**Which of the crystals of space group Pm has the minimum direct gap we want**

The question was which of 9 crystals of space group Pm comes to a minimum direct gap of 1.522 eV, within 0.040 eV. I calculated the minimum direct gap one candidate at a time with LDA in GPAW. The crystal structures themselves had been relaxed beforehand with r2SCAN+D3(BJ).

Below is a table of the candidates with their mean atomic mass, known in advance.

| candidate | mean atomic mass (u) |
|---|---|
| Mo2TeSe2S | 84.92 |
| ZrHfSn2S8 | 63.63 |
| Hf2Se3S | 104.33 |
| WMoTeS3 | 83.93 |
| GaIn3S4 | 67.80 |
| Mo2SeS3 | 61.18 |
| GeSnSe2S2 | 68.90 |
| Sc2Sb2Te3Se3 | 95.31 |
| Bi3SbTe6 | 151.43 |

The choice was guided by earlier results for crystals of space group Pm, where those with a higher mean atomic mass mostly have a smaller minimum direct gap. The search began with Hf2Se3S, at 0.614 eV. Being too low, the result pointed to a crystal with a lower mean atomic mass. That was Mo2SeS3, at 61.18 u, with a result of 1.510 eV. This is therefore the crystal the search was meant to find, reached after two runs.